At which pressure does the lattice parameter c of NbSn2S6 (P-3m1) come to 17.16 Å, within 0.07 Å? Calculations with r2SCAN+rVV10 in the unnamed code answer this. Runs are available only at the following settings: 0, 2, 4 and 6 GPa.

The first calculation is done at 0 GPa and comes out at 17.79 Å.

So far the result is too high. It is known that pressure usually shortens the lattice parameters, which points the search toward 2 GPa. That run gives 17.12 Å.

This result is close enough to the target of 17.16 Å, and the search stops after two runs.

An interpolation between the runs puts the point of exactly 17.16 Å at about 1.88 GPa.